Question: which of 12 crystals of space group Pm has a shear modulus of 26 GPa, within 3 GPa? The shear modulus is calculated with PBEsol in VASP, one candidate at a time. The table lists the mean nearest-neighbour distance of each candidate. The values come from earlier calculations.

| candidate | mean nearest-neighbour distance (Å) |
|---|---|
| Mg2ZnCdS3O | 2.18 |
| Si2GeSnO8 | 1.83 |
| GaIn3Sb3P | 2.62 |
| Ga3InS4 | 2.35 |
| K4Na4AsPCl2 | 3.00 |
| Al7GaP8 | 2.36 |
| Al4PN3 | 1.95 |
| In4TeS3 | 2.57 |
| Mg2ZnCdSe4 | 2.51 |
| GeSnS2 | 2.49 |
| GaAl3As4 | 2.45 |
| ZnGeO2 | 1.91 |

In crystals of space group Pm, the shear modulus is mostly lower where the mean nearest-neighbour distance is larger. Earlier results show this, and we use it to choose.

The first candidate is Si2GeSnO8. Its shear modulus comes out at 143 GPa.

Since the result is too high, the next candidate has a larger mean nearest-neighbour distance. This is K4Na4AsPCl2, with 3.00 Å. Its result: 7 GPa.

The last result is too low. So a crystal with a smaller mean nearest-neighbour distance is next: GaIn3Sb3P, with 2.62 Å. It gives 22 GPa.

From the last two results, a straight line gives a mean nearest-neighbour distance of about 2.52 Å. The candidate Mg2ZnCdSe4, at 2.51 Å, is nearest. It gives 17 GPa.

Mg2ZnCdSe4 breaks the rule of thumb. Its result lies further from the target. Other factors besides the mean nearest-neighbour distance matter. The search continues. Since the result is too low, the next candidate has a smaller mean nearest-neighbour distance. This is GaAl3As4, with 2.45 Å. Its result: 39 GPa.

The result is above the target. So the next pick is GeSnS2, with a larger mean nearest-neighbour distance of 2.49 Å. It gives 26 GPa.

The tolerance is met, so this is the crystal we wanted.